For TiMnO3 (R3c), we search for the pressure that gives a band gap of 3.066 eV within 0.010 eV. The runs use HSE06 in Quantum ESPRESSO. Before these calculations, all structures had been relaxed with r2SCAN. Calculations are available only at 0, 2.5, 5, 7.5 and 10 GPa.

The first run, at 0 GPa, gives 3.126 eV.
The search began at an end of the available settings. That result exceeds the target. The next candidate is 2.5 GPa, on the only side left. It yields 3.073 eV.
It matches the target of 3.066 eV within the tolerance. No further runs are needed.